The question is which pressure brings the band gap of BN (P6_3/mmc) to 3.105 eV, within 0.020 eV. Calculations with GFN1-xTB in tblite answer it. Runs are possible only at 0, 0.5, 1 and 2 GPa.

Starting at 0 GPa yields 3.348 eV.

The first setting lay at the edge of the range. The resulting value was too high. The search could only continue in one direction. It continued with 0.5 GPa. The value there is 3.184 eV.

The last step went the right way, but not far enough. The next run goes further, to 1 GPa. It gives 3.061 eV.

The search ends without a match. The target of 3.105 eV lies between the results for 0.5 GPa and 1 GPa. Both results fall outside the tolerance. 1 GPa comes closest, with 3.061 eV. Linear interpolation puts the target at about 0.82 GPa.